We search 11 crystals of space group Pm for a longitudinal speed of sound of 3.7 km/s, within 0.1 km/s, using PET-OMat-S calculations in UPET, one candidate after another. From earlier calculations, the mean nearest-neighbour distance is already known for each candidate:

| candidate | mean nearest-neighbour distance (Å) |
|---|---|
| Pt3IrSi2Ge2 | 2.462 |
| NbNi2PtSi4 | 2.353 |
| Zr2TiPdSi4 | 2.544 |
| HfTi2WSi4 | 2.509 |
| Al4SbAs2P | 2.467 |
| Cd5Te3SeS | 2.722 |
| SbAs3 | 2.613 |
| AlIn5P6 | 2.508 |
| Pb8TeSe3S4 | 3.047 |
| Mg2Zn2Cd4Te5Se3 | 2.665 |
| GaIn3As2N2 | 2.265 |

To pick the next candidate, we use a trend seen in earlier results for crystals of space group Pm: a larger mean nearest-neighbour distance mostly comes with a lower longitudinal speed of sound.

Starting with Cd5Te3SeS, the result is 3.3 km/s. Too low. A smaller mean nearest-neighbour distance is needed, so Mg2Zn2Cd4Te5Se3 (2.665 Å) is next, giving 3.5 km/s. Taking a straight line through the last two points, the target falls at a mean nearest-neighbour distance of about 2.608 Å. Nearest among the rest is SbAs3 at 2.613 Å, giving 3.7 km/s. Here the search ends, since this is the crystal we wanted.